Search among films with (11-20) faces for a crystal with a prescribed ionisation energy

Among 11 films with (11-20) faces, we searched for one with an ionisation energy of 6.2 eV, within 0.1 eV, calculating one candidate at a time with VASP 6.6.1 at the r2SCAN level. From earlier calculations, the band gap is available for all candidates. These values are listed below.

| candidate | crystal structure | film | band gap (eV) |
|---|---|---|---|
| KBrO3(11-20) | R3m | 11.8 Å | 4.6 |
| Al3GaBiAs3(11-20) | R3m | 4.1 Å | 1.9 |
| KBiS2(11-20) | R-3m | 6.2 Å | 1.0 |
| MgSiN2(11-20) | R-3m | 5.7 Å | 2.7 |
| MgZn4Te5(11-20) | R3m | 4.3 Å | 2.5 |
| Zn2Cd2HgS5(11-20) | R3m | 8.0 Å | 2.0 |
| AlGaPN(11-20) | P3m1 | 3.5 Å | 2.8 |
| LiNbO3(11-20) | R3c | 7.7 Å | 3.3 |
| LaCuO2(11-20) | R-3m | 5.8 Å | 2.0 |
| MgCdTe2(11-20) | R3m | 6.9 Å | 2.3 |
| Cd4Te2SeS(11-20) | R3m | 11.0 Å | 1.6 |

In earlier results for films with (11-20) faces, crystals with a larger band gap mostly had a higher ionisation energy as well, which guides the selection here. The first candidate is LiNbO3(11-20), with a calculated ionisation energy of 7.5 eV. As the result is too high, Zn2Cd2HgS5(11-20) was taken next because of its smaller band gap, 2.0 eV, and it gives 6.2 eV. Since this lies within the tolerance, this crystal is the one that was looked for, and two runs were needed in all.